This section searches 16 films that contain aluminium for an electron affinity of 2.962 eV within 0.080 eV, calculating one candidate at a time with HSE06@PBE in GPAW 26.7.0. The structures used here are those obtained earlier by relaxation with LDA.

The following table lists the candidates together with their band gap, taken from earlier calculations.

```
candidate         crystal structure                     film  band gap (eV)
Li3AlGa2O6(100)                C2/m                    4.3 Å            3.9
AlN(10-10)                 wurtzite                   10.7 Å            4.0
AlGa2Sb3(11-20)                P3m1                    8.6 Å            1.1
AlAgTe2(110)                  I-42d                    8.8 Å            2.1
AlGaInAs3(11-20)               P3m1                    6.1 Å            0.9
GaAlP2(100)                   P-4m2                   17.3 Å            1.8
GaAl3As4(010)                    Cm                    9.9 Å            2.1
AlGa3O6(100)                      –  12 Å, Al at the surface            4.6
Al3AsP2(100)                   Imm2                    3.9 Å            3.0
AlGaInN3(001)                  P2_1                    9.8 Å            2.9
Al2O3(100)                     C2/m                    5.7 Å            6.2
Al2CO(11-20)                  P-6m2                    3.4 Å            3.2
Al2GaInO6(10-10)              P-3m1                   10.9 Å            3.4
Al2Ga3P5(010)                    Cm                    3.8 Å            2.8
GaAlN2(11-20)                  P3m1                    6.2 Å            3.6
AlGaO3(100)                    C2/m                    5.8 Å            5.1
```

In earlier results for films that contain aluminium, the band gap and the electron affinity mostly move in opposite directions, a larger band gap corresponding to a smaller electron affinity. This trend directs the search.

The first calculation, for AlGa2Sb3(11-20), yields an electron affinity of 3.799 eV. The result exceeds the target. The next candidate is therefore Al2Ga3P5(010), whose band gap is larger at 2.8 eV. Its result is 3.451 eV. The last two results, connected by a straight line, point to a band gap of about 5.2 eV. The next candidate is therefore AlGaO3(100), whose band gap of 5.1 eV is closest. Its result is 3.024 eV. The crystal sought has thereby been found, after three runs in total.